### Identifying, among crystals of four elements, a crystal with the required Debye temperature

Calculations with UPET, using PET-OMat-S, are performed candidate by candidate in order to find which of 10 crystals of four elements has a Debye temperature of 404.69 K, within 20.00 K.

The volume per atom of every candidate is already known from previous calculations. The values are as follows.

```
candidate	structure	volume per atom (Å³)
Sc2AgAsSe2	I-4m2	28.29
FeCoNiCu	Pmn2_1	11.27
ZrTiRuN3	P3m1	10.50
CsSnBrCl2	P4/mmm	37.55
MgCdHg3Te5	Imm2	36.33
Al5CoNi2Rh2	C2/m	12.65
Hf3Nb2Mo3N8	Pm	11.13
Ti3VW2N6	Amm2	9.64
AlGaAg2Te4	Pc	31.58
Sr3HfMn2O9	P4/mmm	12.64
```

Which candidate to try is decided with reference to crystals of four elements, for which earlier work shows that a larger volume per atom is mostly accompanied by a lower Debye temperature.

1. We begin with MgCdHg3Te5, which gives 147.35 K.
2. Being too low, the result points towards a smaller volume per atom. The choice falls on Sc2AgAsSe2 (28.29 Å³), which gives 135.26 K.
3. The calculation for Sc2AgAsSe2 runs counter to the rule of thumb and takes the result further from the target. Clearly, the volume per atom is not the whole story, and the search continues. The next candidate, Al5CoNi2Rh2, has a smaller volume per atom, namely 12.65 Å³, since the last result was too low. Its value is 404.76 K.

The target of 404.69 K is matched to within the tolerance, and the search among the crystals stops here.